Finding the pressure that gives CoSn (P6/mmm) a chosen density

The density of CoSn (P6/mmm) should come to 9.01 g/cm³, within 0.05 g/cm³. The question is which pressure achieves this. Runs with PBE in the unnamed code are used to find out. The search is limited to -2, -1, 0, 1.8, 4.2, 9, 18, 30, 45 and 60 GPa. Runs cannot be made at any other setting.

At 0 GPa, the first calculation gives 8.61 g/cm³. The value so far is too low. It is known that pressure raises the density. The next setting is therefore 4.2 GPa. It gives 8.88 g/cm³.

The target is still ahead in the same direction. The next setting is 18 GPa. It yields 9.60 g/cm³. The last two runs define a straight line. It meets the target near 6.7 GPa. The run is made at 9 GPa, the nearest setting, and gives 9.15 g/cm³. No setting meets the target. Its value, 9.01 g/cm³, falls between the results for 4.2 GPa and 9 GPa. These two settings are neighbours. Both miss by more than the tolerance. 4.2 GPa comes closest, with 8.88 g/cm³. Linear interpolation puts the target at about 6.5 GPa.